Let's find which share of Cl replaced by I brings the lattice parameter a of KCl (rock salt) to 6.684 Å, within 0.040 Å. The calculations use PET-OMAD-S in UPET 0.3.1. Runs exist for 0, 25, 50, 75 and 100 %. Those are the only settings we can pick from.

So first we try 25 %. That gives 6.495 Å. That's too low, but one run doesn't tell us which way to go, so we try 50 % next. It gives 6.691 Å. This is close enough to the target of 6.684 Å, and we can stop. Interpolating between the runs, we'd hit exactly 6.684 Å at about 49.1 %.